Calculations with PBE, run in VASP, are made one candidate at a time to find which of 14 crystals that contain nitrogen reaches a mean nearest-neighbour distance of 1.8477 Å, within 0.0200 Å.

For every candidate, the mean atomic mass is known in advance and given below.

```
candidate	mean atomic mass (u)
Sc2TaNbN4 (P-6m2)	52.47
In2PN (Pmc2_1)	68.66
Zr2HgN2 (P4mm)	82.21
Al3Ga3As5N (Pmm2)	56.56
Mg3Sc2N4 (C2/c)	24.32
AlGa2AsN4 (Pm)	37.17
GaAl3N4 (Pmc2_1)	25.84
AlIn2AsN4 (Pm)	48.45
YSc2AlN4 (Cmme)	32.73
SrGaNO2 (P4/mmm)	40.67
Ga3SbN4 (Pm)	48.37
ZrVN2 (Pmmm)	42.55
TaNb3C2N2 (R-3m)	63.96
ScAl3Ga2B2N8 (Cm)	24.94
```

Within crystals that contain nitrogen, those with a higher mean atomic mass have mostly shown a larger mean nearest-neighbour distance in earlier results, and this guides the search.

For In2PN, the first candidate, the calculated mean nearest-neighbour distance is 2.2975 Å.

Too high. A lower mean atomic mass should help, so ScAl3Ga2B2N8 (24.94 u) comes next and yields 1.7408 Å.

A linear estimate from the last two results places the target near a mean atomic mass of 33.34 u. The closest remaining candidate is YSc2AlN4 (32.73 u), which yields 2.2147 Å.

A linear estimate based on the last two results points to a mean atomic mass of about 26.70 u, and GaAl3N4, the nearest remaining candidate at 25.84 u, yields 1.9082 Å.

The search ends here without a match. From the results so far and the rule that guided the search, the wanted crystal should have a mean atomic mass between 24.94 u and 25.84 u, but none of the untried candidates falls in that range. The closest result came from GaAl3N4, at 1.9082 Å.